# RbF (rock salt): pressure needed for a given Poisson's ratio

The pressure is sought at which the Poisson's ratio of RbF (rock salt) comes to 0.307, to within 0.002. Runs use PBEsol with Quantum ESPRESSO 7.5. Calculations are available only at 0, 1, 2 and 3 GPa.

The search begins at 0 GPa with a result of 0.286. A value below the target at the end of the range leaves only one direction open. The run with 1 GPa comes next and gives 0.306. This is within the tolerance of the target, and the search ends after two runs.